Which of 9 crystals of space group P-3m1 has a volume per atom of 10.6 Å³, within 0.5 Å³? The volume per atom is calculated with PBE in the unnamed plane-wave code, one candidate at a time.

Each candidate's mean atomic mass is already available, as the table shows.

```
candidate  mean atomic mass (u)
Li2Sn                        44
Cd2As3                       90
TaAl5B                       47
Na3F2                        21
Mg2Ti2O3                     27
NaB4                         13
ZnIn2O6                      43
Sn3Cl2                       85
CCl2                         28
```

For crystals of space group P-3m1, earlier results show that mean atomic mass and volume per atom mostly rise together: a higher mean atomic mass usually means a larger volume per atom. The choice follows from this.

For the first candidate, CCl2, the calculation gives 21.0 Å³.

Since the value is too high, we choose NaB4, whose mean atomic mass is lower, at 13 u. Its result is 10.7 Å³.

No further crystals need to be checked, since this one is within the tolerance of the target.